**What biaxial strain in the (11-20) plane gives ScGaN2 (P3m1) the density we want?**

We want the biaxial strain in the (11-20) plane at which ScGaN2 (P3m1) has a density of 4.483 g/cm³, to within 0.008 g/cm³, and we find it with PBE calculations in VASP. Only 0, +1, +2 and +3 % are available as settings for the runs.

We start at +3 % and get 4.317 g/cm³.
Physics gives a clear hint here, since stretching a crystal usually lowers its density. As the value so far is too low, the next step is +2 %, which yields 4.373 g/cm³.
A linear estimate from the last two runs points to about 0.0 %. The nearest setting we can use is 0 %, and it gives 4.479 g/cm³.
That is close enough, and the search ends.